**Searching crystals that contain gallium for the desired shear modulus**

Which of 13 crystals that contain gallium has a shear modulus of 103.98 GPa, within 5.00 GPa? The candidates were calculated one at a time with PET-OMat-S in UPET to answer this.

For each candidate, the formation energy is already known from previous calculations and is shown below.

```
candidate       structure  formation energy (eV/atom)
Al4GaB7N12           P3m1                     -0.9092
Ta2GaC                R3m                     -0.5395
Sc6Al3Ga2InN12        P-1                     -1.2024
Ga3InSb4              R3m                     -0.1186
Al3Ga3As2PN3         P31m                     -0.3070
Ga3InSb2N6           P31m                      0.1106
GaInBAs3             Imm2                      0.0295
Ga4SbAs2P              Cm                     -0.2728
Ga4In4Bi3SbAs4        R3m                     -0.1277
SrAl3Ga              Cmmm                     -0.2999
AlGaAg               R-3m                      0.0117
Hf3Ga2             P4/mbm                     -0.4423
Sc2AlGaN4            Pmmm                     -1.1841
```

Among crystals that contain gallium, a higher formation energy has mostly gone along with a lower shear modulus in earlier results, which served as a guide in this search.

For Ga4In4Bi3SbAs4, the first candidate, the calculated shear modulus is 23.46 GPa.

To raise the value, the search moves to a lower formation energy and takes Ta2GaC (-0.5395 eV/atom), which gives 106.84 GPa.

This crystal meets the target within the tolerance and ends the search.